Finding the biaxial strain in the (0001) plane that gives NiPtTe2 (R3m) a chosen density

Calculations with LDA, run in SIESTA 5.4.2, can tell us at which biaxial strain in the (0001) plane the density of NiPtTe2 (R3m) comes to 10.19 g/cm³, within a tolerance of 0.01 g/cm³. Only the following settings can be computed: 0, +0.75, +1.5 and +2.25 %.

At 0 %, the starting point, the result is 10.24 g/cm³. It is known that stretching a crystal usually lowers its density. Because the result obtained so far is too high, the next run uses +1.5 %, and it yields 10.14 g/cm³. The last two points, joined by a straight line, suggest about +0.75 %. So the next run is at +0.75 %, the nearest setting, with a result of 10.19 g/cm³. This result is within the tolerance, which brings the search to an end.

Taken together, the runs described above look like this, listed in the order they were performed.

```
strain (%),density (g/cm³)
0,10.24
1.5,10.14
0.75,10.19
```